Target band gap of CdSn5S6 (Pm): search over biaxial strain in the (010) plane

Sought: the biaxial strain in the (010) plane at which CdSn5S6 (Pm) has a band gap of 0.571 eV, within 0.005 eV. Calculated with rVV10 in the unnamed plane-wave code. Calculations can be run at -1.5, -0.75, 0, +0.75 and +1.5 % only.

At -0.75 % the result is 0.621 eV. This is too high, and one run does not show which way to go. A second run at 0 % gives 0.593 eV. The last two runs, joined by a straight line, put the target at about +0.59 %. The run at +0.75 %, nearest available, gives 0.573 eV. That is close enough to the target, so the search stops here.